Biaxial strain in the (001) plane required for a given mean nearest-neighbour distance of Si4SnC (Imm2)

Problem: find the biaxial strain in the (001) plane at which the mean nearest-neighbour distance of Si4SnC (Imm2) reaches 2.2075 Å within 0.0020 Å. The mean nearest-neighbour distance is calculated with r2SCAN in VASP. The set of permitted settings is restricted to -3.6, -2.4, -1.2 and 0 %.

At 0 % the calculation yields 2.2204 Å.
Present result: too high. Relevant relation: stretching a crystal usually moves its atoms apart. Next setting: −1.2 %. Result at −1.2 %: 2.2074 Å.
The result lies within the tolerance, so the search ends here.